The question here is which strain along [111] under uniaxial stress gives PbTe (rock salt) a mean nearest-neighbour distance of 3.2673 Å, within 0.0007 Å. I calculated it with PBEsol in CP2K. I have 0, +1.2, +2.4 and +3.6 % to choose from when setting up runs, and nothing in between.

I started at 0 %, which gives 3.2628 Å. The result so far is too low. Since stretching a crystal usually moves its atoms apart, I moved to +2.4 %, which gives 3.2713 Å.

By a straight line through the two latest results the target lies at about +1.3 %. At +1.2 %, the closest available, I get 3.2668 Å. This lies within the tolerance, which ends the search after three runs.

Here are all the runs described above, in the order I made them.

```
strain (%)  mean nearest-neighbour distance (Å)
0                                        3.2628
2.4                                      3.2713
1.2                                      3.2668
```